At which thickness of a film with (11-20) faces does the band gap of ZnTe (P6_422) reach 0.882 eV, within 0.010 eV? We answer this with calculations using r2SCAN in the unnamed code. Only the following settings can be used in a run: 5, 7.1, 9.2 and 11.4 Å.

At 5 Å, the first run gives 1.384 eV. The result of the first run, made at the edge of the range of settings, was above the target. This leaves settings on one side only. Of these, 9.2 Å is run next, with the result 0.856 eV. The results at 5 Å and 9.2 Å enclose the target. A run at 7.1 Å, between them, gives 0.888 eV. The value is close enough to the target of 0.882 eV, so no further run is needed.